Goal: find the share of La replaced by Pb at which LaTe (rock salt) has a density of 8.57 g/cm³ within 0.08 g/cm³, using LDA calculations in Quantum ESPRESSO 7.5. Sampling is restricted to 0, 25, 50, 75 and 100 %, with nothing in between.

First run: 25 %, giving 7.28 g/cm³.

One point cannot show which way raises the value, so a second run is made at 50 %: 7.66 g/cm³.

Still short of the target, so the search continues to 75 %: 8.05 g/cm³.

Not yet far enough. At 100 %, further along, the value is 8.59 g/cm³.

The target of 8.57 g/cm³ is met within the tolerance, and the search is complete after four runs.

For exactly 8.57 g/cm³, interpolation gives about 99.1 %.